At which pressure does Ga2AgAu (Heusler) attain a Fermi velocity of 11.166 ×10⁵ m/s, within a tolerance of 0.050 ×10⁵ m/s? Calculations with revPBE in FLEUR MaX-R8.1 are used to answer this. The atomic positions and cell parameters were fixed at the result of a preceding relaxation with PBE. Calculations are available only at the following settings: 0, 3, 6 and 12 GPa.

An initial calculation at 0 GPa yields 11.630 ×10⁵ m/s. With the first run placed at the limit of the range and its value above the target, the choice of direction is fixed. The workflow proceeds to 3 GPa, for which the result is 11.425 ×10⁵ m/s.

On a linear estimate from the last two runs, the target lies near 6.8 GPa. The closest setting available is 6 GPa, and the result there is 11.160 ×10⁵ m/s. This value agrees with the target of 11.166 ×10⁵ m/s within the tolerance, so no further run is required.